For YGaIn2N4 (Pm), the strain along [001] under uniaxial stress is sought at which the minimum direct gap equals 0.682 eV to within 0.007 eV. The calculations use LDA in FLEUR. Structural relaxation had been carried out earlier with r2SCAN, not with the method of these calculations. Runs can be carried out at the following settings only: -2, -1, 0, +1 and +2 %.

The first run, at +2 %, gives 0.642 eV. Since the first run was made at an extreme setting and returned a value that was too low, the search can continue in one direction only. The next run used +1 % and gave 0.683 eV. The result lies within the tolerance of the target value, so the search is complete after two runs. An interpolation between the runs places the exact target of 0.682 eV at about +1.02 %.